Finding the strain along [001] under uniaxial stress that gives CsF (rock salt) the wanted volume per atom

The aim here is to find the strain along [001] under uniaxial stress at which CsF (rock salt) has a volume per atom of 26.170 Å³, within 0.020 Å³. The calculations use PET-OMAD-S in UPET 0.3.1. Runs exist for -0.8, 0, +0.8 and +1.6 % and for no other settings.

A first calculation at 0 % comes out at 26.272 Å³.

The value so far is too high. Since stretching a crystal usually gives it more volume, the next setting to try is -0.8 %, which gives 26.161 Å³.

That counts as a match for the target, and the search ends here after two runs.